At what biaxial strain in the (001) plane does the density of ZnSe (zinc blende) reach 5.284 g/cm³, within 0.006 g/cm³? Calculations with PBEsol in ABINIT answer this. We may pick from 0, +0.75, +1.5 and +2.25 %. No other setting can be run.

Run one is at +2.25 %. It yields 5.269 g/cm³. Here the result is too low. It is known that stretching a crystal usually lowers its density. Following this, we try +1.5 %. It yields 5.297 g/cm³. No setting meets the tolerance. The target of 5.284 g/cm³ lies between the results for +1.5 % and +2.25 %, which are neighbours. Neither is close enough. The closest is +1.5 %, with 5.297 g/cm³. A straight line between the two results reaches the target at about +1.85 %.